### Dependence of the band gap of Na5InS4 (P2_1/m) on share of S replaced by Se

Sought: the share of S replaced by Se that gives Na5InS4 (P2_1/m) a band gap of 2.649 eV ± 0.030 eV. Method: HSE06@PBE. Program: GPAW 26.7.0. All structures had been relaxed with PBEsol before these calculations. Calculations are available only at 0, 37.5, 50, 87.5 and 100 %.

An initial calculation at 37.5 % gives 2.721 eV. The value exceeds the target. One run does not show which way to go, so the next is at 0 %, giving 2.999 eV.

The straight line through the previous two results meets the target at roughly 47 %, so the next run is at 50 %, the closest setting available. It gives 2.635 eV. The deviation from the target 2.649 eV is within the tolerance, so the search stops here.